Which of these 15 films with (11-20) faces has an ionisation energy of 5.86 eV, within 0.07 eV? The ionisation energy is calculated for one candidate at a time with PBEsol in Quantum ESPRESSO. Here is the band gap of each candidate, from earlier calculations.

| candidate | crystal structure | film | band gap (eV) |
|---|---|---|---|
| BaHfS3(11-20) | P3m1 | 4.4 Å | 2.8 |
| BaCa2S3(11-20) | P-3m1 | 8.3 Å | 2.1 |
| La2MgTiO6(11-20) | R-3 | 5.6 Å | 3.5 |
| AlGaInP3(11-20) | P3m1 | 7.9 Å | 1.3 |
| ZnCdSeS(11-20) | P3m1 | 8.1 Å | 1.9 |
| GaCuS2(11-20) | P3m1 | 7.5 Å | 1.0 |
| CaCd2P2(11-20) | P-3m1 | 6.4 Å | 0.4 |
| AlIn3P4(11-20) | P3m1 | 8.1 Å | 1.7 |
| SrCd2Sb2(11-20) | P-3m1 | 7.1 Å | 0.4 |
| In2SbAs(11-20) | R3m | 8.9 Å | 0.7 |
| Ga2In3As5(11-20) | R3m | 6.3 Å | 0.3 |
| SrCaF4(11-20) | R-3m | 7.9 Å | 5.7 |
| SiGe3Sn2(11-20) | P3m1 | 4.2 Å, H-capped | 1.7 |
| LaAgF4(11-20) | R-3m | 8.3 Å | 2.5 |
| GaSb(11-20) | wurtzite | 4.3 Å | 1.3 |

For films with (11-20) faces, the band gap and the ionisation energy have mostly risen together in earlier results. So we pick candidates with that in mind. The first candidate is SrCaF4(11-20). Its ionisation energy comes out at 6.69 eV. That is above the target. A crystal with a smaller band gap should help, so La2MgTiO6(11-20) (3.5 eV) is next, giving 5.83 eV. This crystal meets the target, and we stop.